# Which biaxial strain in the (0001) plane gives CrSi2 (P6_422) the wanted maximum zone-centre phonon frequency without LO shift

The target was a maximum zone-centre phonon frequency without LO shift of 493.9 cm⁻¹ for CrSi2 (P6_422), within 1.0 cm⁻¹, reached by varying the biaxial strain in the (0001) plane. The calculations used PBEsol in VASP. Runs were possible only at -2.25, -1.5, -0.75 and 0 %.

At 0 %, the first run gave 482.7 cm⁻¹. An initial value below the target, obtained at the limit of the range, left settings on only one side to try. Next was −1.5 %: 494.4 cm⁻¹. The tolerance was met at this point, and the search for 493.9 cm⁻¹ was complete. By interpolation, the exact target of 493.9 cm⁻¹ lay at about −1.436 %.